Searching over pressure for a target density in Pt3Te4 (R-3m)

For Pt3Te4 (R-3m), we look for the pressure that gives a density of 10.777 g/cm³ (within 0.020 g/cm³). Calculations with r2SCAN in VASP will tell us. The available settings are 0, 0.5, 1 and 2 GPa. No values in between can be computed here.

First try: 0 GPa. This gives 10.645 g/cm³. So far the value is too low. Since pressure raises the density, the search moves to 1 GPa. That run gives 10.884 g/cm³.

A linear estimate gives about 0.55 GPa. We pick 0.5 GPa, the closest available setting. The run gives 10.772 g/cm³. This is within the tolerance, and the search ends. In total we made three runs.